Among 11 crystals that contain nitrogen, we look for one whose density of states near the Fermi level is 0.33 states/eV per atom, to within 0.02 states/eV per atom. Each candidate is calculated separately with optPBE-vdW, using VASP. Before starting, it helps to recall the mean nearest-neighbour distance of the candidates, known from earlier calculations:

```
candidate  structure  mean nearest-neighbour distance (Å)
Ta3MoN2         P3m1                               2.1740
TiNbN2          R-3m                               2.1540
TiAlN2          R-3m                               2.0649
ZrHfN2      P6_3/mmc                               2.2644
CdSiN2          R-3m                               1.8164
ZrNbW2N2        Amm2                               2.0927
ZrN        rock salt                               2.3050
La2BiN        P4/nmm                               2.6424
Ta3VN2          P3m1                               2.1405
NbN        NiAs type                               2.2221
ZrVW2N2         Amm2                               2.0397
```

To choose among the candidates, we use a trend seen in earlier results for crystals that contain nitrogen: those with a larger mean nearest-neighbour distance mostly show a lower density of states near the Fermi level. We start the search with La2BiN and obtain 0.11 states/eV per atom. That lies below the target, so we look for a smaller mean nearest-neighbour distance. The choice is ZrN, whose mean nearest-neighbour distance is 2.3050 Å, and the result is 0.34 states/eV per atom. That matches the target of 0.33 states/eV per atom, so this is the crystal we wanted, and the search is complete after two runs.